# Adjusting the volume per atom of ZrHf3O8 (Amm2) by varying the biaxial strain in the (001) plane

The aim of this experiment is to find the biaxial strain in the (001) plane at which ZrHf3O8 (Amm2) has a volume per atom of 11.165 Å³, with a tolerance of 0.030 Å³. The runs use PBEsol in the unnamed code. We can perform runs at 0, +1, +2 and +3 %, but at no other settings.

The first run, at 0 %, gives 10.988 Å³.

So far the result is too low. It is known that stretching a crystal usually gives it more volume. The search therefore continues with +1 %, and the calculation returns 11.162 Å³. This value satisfies the tolerance, so the protocol stops at this point.